# Finding the right net spin moment per atom among crystals that contain molybdenum

The goal was to find, among 11 crystals that contain molybdenum, a crystal with a net spin moment per atom of 0.49 μB, give or take 0.02 μB. Candidates were calculated one by one with r2SCAN in the unnamed code. All crystal structures had been relaxed beforehand using PBEsol.

Below are the candidates together with their density of states near the Fermi level, as found in earlier calculations.

| candidate | structure | DOS within 0.2 eV of the Fermi level (states/eV per atom) |
|---|---|---|
| Cd2MoSiO6 | Fm-3m | 0.30 |
| CrMo3N4 | P-3m1 | 0.44 |
| FeMoSi2 | P2_1 | 0.55 |
| CrMo2Si2N5 | R3m | 0.34 |
| Cr3MoAs4 | P2/m | 0.52 |
| Fe2Mo2N | P4/mmm | 0.83 |
| MgMnMo2N4 | P-3m1 | 0.25 |
| Ti2Cr2MoN5 | R3m | 0.38 |
| ErNbMo2 | P2/m | 0.89 |
| Co2NiMo2 | I4/mmm | 0.83 |
| CoCuAgMo | F-43m | 0.65 |

Earlier results for crystals that contain molybdenum showed that those with a higher density of states near the Fermi level mostly had a larger net spin moment per atom, and this guided the choice. CrMo2Si2N5 was calculated first. Its net spin moment per atom came to 0.30 μB. Since the value was below the target, Cr3MoAs4 was tried next, with a higher density of states near the Fermi level of 0.52 states/eV per atom. The result was 1.15 μB. A straight line through the last two results put the target at a density of states near the Fermi level of about 0.38 states/eV per atom. Of the remaining candidates, Ti2Cr2MoN5 came nearest, with 0.38 states/eV per atom, and it gave 0.53 μB. That was where the search stopped. Both the earlier results and the guiding rule pointed to a density of states near the Fermi level between 0.34 states/eV per atom and 0.38 states/eV per atom, but none of the remaining candidates sat in that window. Ti2Cr2MoN5 had come closest, at 0.53 μB.